The task is to find the biaxial strain in the (001) plane at which HgCdSe2 (Cm) has a strain normal to the plane of 1.322 %. A result within 0.100 % counts. We use Stillinger-Weber in LAMMPS 22 Jul 2025. The available settings are -1.5, -0.75, +0.75 and +1.5 %. No values in between can be computed here.

We begin with a run at +0.75 %. It returns -0.643 %. So far the value is too low. Since a crystal that is stretched in a plane usually gets thinner across it, the search moves to -0.75 %. That run gives 0.665 %.

Fit a straight line to the last two points. The target falls at roughly -1.50 %. So we run at -1.5 %, the nearest setting. We get 1.325 %. The result lies within the tolerance. The search is over after three runs.